The aim here is to find the biaxial strain in the (001) plane at which the in-plane stress of InP (zinc blende) reaches -0.83 GPa, to within 0.20 GPa. This was done with calculations using PBE in VASP. In practice, runs were possible at the following settings and no others: -2, -1, +1 and +2 %.

I started at +1 %, which gives 0.83 GPa. It is known that more stretching needs more tensile stress. As the result up to this point was too high, this pointed towards -2 %, which gave -1.80 GPa. The last two runs, joined by a straight line, point to about -0.9 %. At -1 %, the closest setting to that, the value is -0.87 GPa. As this falls within the tolerance, no further runs were needed.